This memo records a search for the biaxial strain in the (001) plane at which Ga2In4Sb3P3 (Cm) has a density of 5.235 g/cm³, within 0.010 g/cm³, using PBEsol in VASP. Only the settings -1.6, -0.8, 0, +0.8 and +1.6 % can be run.

The first run, at 0 %, gives 5.285 g/cm³. Value so far: too high. Known behaviour: stretching a crystal usually lowers its density. Next setting: +0.8 %, result 5.238 g/cm³. The run at +0.8 % gives 5.238 g/cm³, which meets the target of 5.235 g/cm³. Total: two runs.